At what share of Pt replaced by Pd does the lattice parameter c of PtSi (Pnma) come to 6.157 Å, within 0.010 Å? Calculations with MACE-MPA-0 in MACE answer this. The available settings are limited to 0, 25, 50, 75 and 100 %.

At 75 %, the first calculation yields 6.226 Å. That is too high, and a single run doesn't tell us which way to go, so a second run is made at 50 %. It gives 6.155 Å.

That is within the tolerance, so the search ends here. By interpolation between the runs, the setting for exactly 6.157 Å is close to 50.7 %.